### Which biaxial strain in the (001) plane gives Cu3Te2 (P4mm) the density of states near the Fermi level we want

This search looks for the biaxial strain in the (001) plane that gives Cu3Te2 (P4mm) a density of states near the Fermi level of 0.435 states/eV per atom, within 0.004 states/eV per atom. All runs use PBEsol in GPAW. The available settings are 0, +1.5, +3 and +4.5 %, and no others can be run.

We start at 0 % and get 0.382 states/eV per atom. With the first run at one end of the range and its value too low, the remaining choices all lie on one side. Running +1.5 % gives 0.406 states/eV per atom. A straight line through the last two runs reaches the target at about +3.3 %. The nearest available setting is +3 %, which gives 0.434 states/eV per atom. With that, the result is inside the tolerance and no further runs are needed.